The mean nearest-neighbour distance of TiNiGe (Pnma) should come to 2.4275 Å, give or take 0.0007 Å. We vary the biaxial strain in the (010) plane and compute the mean nearest-neighbour distance with PET-OMAD-S in UPET 0.3.1. We can only run the calculations at -1.2, 0, +1.2 and +2.4 %.

Starting at 0 % yields 2.4235 Å.
Because stretching a crystal usually moves its atoms apart, a result that is too low calls for a move toward +1.2 %. That run gives 2.4279 Å.
This lies within the tolerance of the target. The search took two runs.